Mean nearest-neighbour distance of Al2S3 (R-3c) as a function of share of Al replaced by In

For Al2S3 (R-3c), we look for the share of Al replaced by In that gives a mean nearest-neighbour distance of 2.40 Å within 0.01 Å. The mean nearest-neighbour distance is calculated with PBEsol, using the unnamed plane-wave code. Only the following settings can be used in a run: 0, 25, 50, 75 and 100 %.

Starting at 100 %, the calculation gives 2.56 Å. The result of the first run, made at the edge of the range of settings, was above the target. This leaves settings on one side only. Of these, 75 % is run next, with the result 2.46 Å. A linear estimate from the last two runs puts the target near 60 %. We use the closest available setting, 50 %. It gives 2.42 Å. The direction was right, but the step was too small. A run at 25 %, further in the same direction, gives 2.40 Å. The value is close enough to the target of 2.40 Å, so no further run is needed.

All runs from this section are collected in the following table, in the order they were carried out.

```
share replaced (%)  mean nearest-neighbour distance (Å)
100                                                2.56
75                                                 2.46
50                                                 2.42
25                                                 2.40
```